## Tuning the density of Al2O3 (R-3c) by biaxial strain in the (0001) plane

The aim is to find the biaxial strain in the (0001) plane that gives Al2O3 (R-3c) a density of 4.19 g/cm³, to within 0.01 g/cm³. Runs with r2SCAN in VASP settle the question. Runs are available only at the following settings: -3, -2, -1 and 0 %.

At 0 %, the starting point, the result is 4.00 g/cm³. At this point the value is too low. We know that stretching a crystal usually lowers its density. Following that, the next choice is -1 %, and the result is 4.06 g/cm³. A linear estimate based on the last two runs suggests -3.2 %. Since -3 % is the nearest setting available, that is where the next run goes. It gives 4.19 g/cm³. This meets the target: -3 %, with 4.19 g/cm³.